Density of Y (hcp) as a function of pressure

Which pressure gives Y (hcp) a density of 4.48 g/cm³, to within 0.03 g/cm³? Calculations with PBE in CP2K are used to find out. Consider only 0, 1.5, 3, 4.5 and 6 GPa, since runs at any other setting are not possible here.

Start with 6 GPa. The result is 5.07 g/cm³. The current result is too high. It is known that pressure raises the density. The search therefore moves to 4.5 GPa, which gives 4.93 g/cm³. A straight line through the last two runs reaches the target at about −0.3 GPa. The nearest available setting is 0 GPa, which gives 4.48 g/cm³. This lies within the tolerance, and the search ends.